For WMoN2 (Pmm2), the shear strain between [010] and [100] is varied until the Fermi velocity reaches 5.56 ×10⁵ m/s, within 0.02 ×10⁵ m/s. Each value comes from AM05 in SIESTA 5.4.2. Only the settings 0, +2.25, +4.5 and +6.75 % are available for runs.

The search begins at 0 %, with a result of 5.65 ×10⁵ m/s.

+4.5 % is tried next and gives 5.42 ×10⁵ m/s. It was the only direction left, because the first run used an extreme setting and its value was too high.

A straight line through the last two runs reaches the target at about +1.8 %. The nearest available setting is +2.25 %, which gives 5.57 ×10⁵ m/s.

This matches the target of 5.56 ×10⁵ m/s within tolerance. The search stops after three runs.